Finding the strain along [001] under uniaxial stress that gives ZnSn3O4 (I4mm) a target effective hole mass

Target: an effective hole mass of 1.270 mₑ for ZnSn3O4 (I4mm), within 0.005 mₑ. The strain along [001] under uniaxial stress is varied. Runs use PBE+D3(BJ) in ABINIT. Runs are available only at -2, -1, 0, +1 and +2 %.

Starting at 0 % gives 1.244 mₑ. The result is too low. One point does not give a direction. So the next run is at -2 %, giving 1.308 mₑ. A straight line through the last two runs reaches the target at about -0.8 %. The nearest setting available is -1 %. It gives 1.272 mₑ. That is close enough to 1.270 mₑ. Search done after three runs.